### Effective hole mass among crystals of two elements

Goal: an effective hole mass of 3.244 mₑ, within 0.080 mₑ. Candidates: 10 crystals of two elements. Method: PBE in PySCF 2.15.1, one candidate per run. The geometries used here were relaxed with another method, PBEsol.

Each candidate has a known minimum direct gap from earlier calculations. See the table.

\begin{tabular}{lrr}
\hline
candidate & structure & minimum direct gap (eV) \\
\hline
ZnSe & wurtzite & 1.4 \\
Si2Ge & P-3m1 & 1.3 \\
GaN & zinc blende & 1.7 \\
CaI2 & Pnnm & 3.4 \\
Li3As & Fm-3m & 2.5 \\
Ba5P4 & Pnma & 1.0 \\
Li3P & Fm-3m & 3.3 \\
CsF & rock salt & 5.9 \\
CaCl2 & Pnnm & 5.4 \\
CdS & zinc blende & 1.1 \\
\hline
\end{tabular}

We choose by minimum direct gap. For crystals of two elements, a larger minimum direct gap has mostly gone with a larger effective hole mass. Start with Ba5P4. The result is 0.619 mₑ. This is too low, so we need a larger minimum direct gap. CaCl2 has 5.4 eV. Its result is 3.263 mₑ. So this is the crystal we wanted. It meets 3.244 mₑ.